**Picking a crystal by its density among crystals of space group I-42m that contain sulfur**

Take 12 crystals of space group I-42m that contain sulfur. We're looking for a density of 4.13 g/cm³, to within 0.07 g/cm³. We compute one candidate at a time, with HSE06 in VASP.

What we know going in is the mean atomic mass of every candidate:

```
candidate  mean atomic mass (u)
Li2CdSnS4                    47
ScGaAg2S4                    57
AlGaAg2S4                    55
NbCu3S4                      51
InCd2CuS4                    66
KMg2GaS4                     36
Mg2InAgS4                    50
AlAgHg2S4                    83
AlCd2AgS4                    61
Mg2InCuS4                    44
Al4CSN2                      23
GaCd2AgS4                    66
```

We look at earlier results for crystals of space group I-42m that contain sulfur. Those with a higher mean atomic mass mostly show a higher density. So we choose with that in mind. Let's begin with Al4CSN2. We get 2.98 g/cm³. Below target. Next is Mg2InCuS4, whose mean atomic mass is higher, at 44 u. We get 3.33 g/cm³. That's below the target. We go for a higher mean atomic mass: ScGaAg2S4, with 57 u. Result: 4.13 g/cm³. Good. This is the crystal we wanted.